Search over 11 films with (001) faces that contain rhodium for a density of states near the Fermi level of 2.045 states/eV per atom, within 0.060 states/eV per atom. One PBE calculation per candidate, run in VASP 6.6.1. Earlier calculations give the mean nearest-neighbour distance of each candidate:

```
candidate      crystal structure                     film  mean nearest-neighbour distance (Å)
Fe2CoRh(001)                Cmcm                    6.2 Å                                2.467
Rh3Ge2As(001)                  –  10 Å, As at the surface                                2.475
RhRuO4(001)               P2_1/c                    7.7 Å                                1.920
RhGe(001)                      –  10 Å, Ge at the surface                                2.468
Rh3SiGe2(001)                  –  10 Å, Si at the surface                                2.409
Rh(001)                      fcc                    7.7 Å                                2.657
RhO2(001)                 rutile                    9.3 Å                                1.919
Pt3Rh2(001)                    –  10 Å, Rh at the surface                                2.712
Rh3Ge2Sb(001)                  –  10 Å, Sb at the surface                                2.499
Pd5Rh2(001)                    –  14 Å, Rh at the surface                                2.731
Cu2Rh(001)                I4/mmm                   16.4 Å                                2.583
```

For films with (001) faces that contain rhodium, earlier results link mean nearest-neighbour distance and density of states near the Fermi level: where the mean nearest-neighbour distance is larger, the density of states near the Fermi level is mostly higher as well. This sets the order of the search.

Rh3Ge2Sb(001) is calculated first and gives 0.508 states/eV per atom. Too low. Pd5Rh2(001), whose mean nearest-neighbour distance is 2.731 Å, is larger in mean nearest-neighbour distance and gives 2.205 states/eV per atom. Linear estimate: target near mean nearest-neighbour distance 2.709 Å. Pt3Rh2(001), at 2.712 Å, is closest among those left and gives 2.114 states/eV per atom. The result is too high. Moving to a smaller mean nearest-neighbour distance, Rh(001) at 2.657 Å gives 2.060 states/eV per atom. The result is close enough to 2.045 states/eV per atom, and the search ends with this crystal.